In this part we want to find the pressure at which the volume per atom of ZnS (zinc blende) reaches 18.435 Å³, within 0.100 Å³. To answer this we ran calculations with PET-OMat-S in UPET 0.3.1. Only the settings 0, 2.5, 5, 7.5 and 10 GPa were possible for the runs.

The first run, at 0 GPa, gives 20.203 Å³.
Our current value is too high. From physics we expect that pressure lowers the volume per atom. Following that, we chose 2.5 GPa, and it gave 19.541 Å³.
From a straight line through the last two runs we expect the target at about 6.7 GPa. The nearest setting is 7.5 GPa, giving 18.488 Å³.
This meets the target of 18.435 Å³ within the tolerance, which ends the search.